Among 13 crystals of space group C2, I look for one whose mean nearest-neighbour distance is 1.7308 Å within 0.0400 Å. Each candidate gets its own PBEsol calculation in GPAW 26.7.0. I start from the known mean atomic mass of the candidates, listed here.

| candidate | mean atomic mass (u) |
|---|---|
| Cd4GeSn3As8 | 92.36 |
| Mg3ZnSi4O12 | 22.13 |
| YInSi2O7 | 33.81 |
| AlGaIn4Sb2As4 | 91.60 |
| Ti2RuSeS2 | 56.65 |
| TaSi5Ge6 | 63.10 |
| TeSe5 | 87.08 |
| Pd5Pt3Mo4 | 125.10 |
| Si3GeO8 | 23.74 |
| WSi3O8 | 33.01 |
| LiAg3Sn2H4 | 57.20 |
| Ta3Si5Ge | 83.99 |
| BaLaBiCl8 | 69.89 |

Among crystals of space group C2, a higher mean atomic mass has mostly gone with a larger mean nearest-neighbour distance in earlier results, and this guides my choice.

My first run is for Si3GeO8, and the result is 1.6443 Å.

Too low, so I move to a higher mean atomic mass and pick WSi3O8 (33.01 u). The result is 1.6522 Å.

The result is below the target. Next is Ti2RuSeS2, with a higher mean atomic mass of 56.65 u, which gives 2.4114 Å.

A linear estimate from the last two results gives a mean atomic mass of roughly 35.46 u. The closest remaining candidate is YInSi2O7 (33.81 u), which yields 1.7423 Å.

The result lies within the tolerance, so this crystal is the one sought.